Which biaxial strain in the (001) plane gives SnTe (rock salt) an in-plane stress of 1.78 GPa, within 0.40 GPa, is the question here, and calculations with PBEsol in VASP settle it. Only the settings -3, -1.5, +1.5 and +3 % enter the calculations, so the answer must come from among them.

At −3 %, the first calculation yields −5.10 GPa.

The current result is too low, and more stretching needs more tensile stress. The next run therefore uses −1.5 % and yields −2.32 GPa.

Drawing a straight line through the two latest results puts the target near +0.7 %. At +1.5 %, the closest setting on offer, the result is 1.91 GPa.

With this result inside the tolerance, the search concludes.